For a set of 11 crystals of three elements, the task is to find one with a minimum direct gap of 3.58 eV, within 0.10 eV. Candidates are calculated one by one with vdW-DF3-opt2 in Quantum ESPRESSO.

Earlier calculations provide the volume per atom of each candidate, as listed below.

| candidate | structure | volume per atom (Å³) |
|---|---|---|
| NaIO3 | P6_3 | 15.95 |
| Zn2CdSe3 | Imm2 | 24.70 |
| ZrSi5N8 | I-4 | 10.64 |
| GaCuS2 | I-42d | 18.66 |
| NaGaS2 | I-42d | 22.63 |
| Ge2As2O | Cmc2_1 | 21.04 |
| NaNbO3 | P4mm | 12.52 |
| AlAgO2 | P6_3/mmc | 11.18 |
| Si5GeN8 | I-4 | 9.99 |
| TiSiC2 | Pmc2_1 | 11.39 |
| HfSi5N8 | I-4 | 10.61 |

The choice was guided by earlier results for crystals of three elements, among which those with a larger volume per atom mostly have a smaller minimum direct gap. Starting with ZrSi5N8, the calculated minimum direct gap is 3.36 eV. Since the value is too low, the next candidate is Si5GeN8, with a smaller volume per atom of 9.99 Å³. Its result is 3.63 eV. This is within the tolerance, and the search ended after two runs with this crystal.